### Target band gap of CdSiAs2 (I-42d): determination of the shear strain between [110] and [001]

Target: a band gap of 0.459 eV for CdSiAs2 (I-42d), within 0.007 eV, set by shear strain between [110] and [001]. Runs use PBEsol in the unnamed plane-wave code. Settings other than 0, +1.5, +3 and +4.5 % are not available.

The first run, at 0 %, gives 0.602 eV. Since the first run, at an extreme setting, came out too high, only the settings on one side remain. Setting +3 % follows and gives 0.532 eV. Right direction, too short a step. The next run, further on at +4.5 %, gives 0.462 eV. With 0.462 eV at +4.5 %, the target is reached after three runs.

The following table collects each run described, in chronological order.

```
strain (%)	band gap (eV)
0	0.602
3	0.532
4.5	0.462
```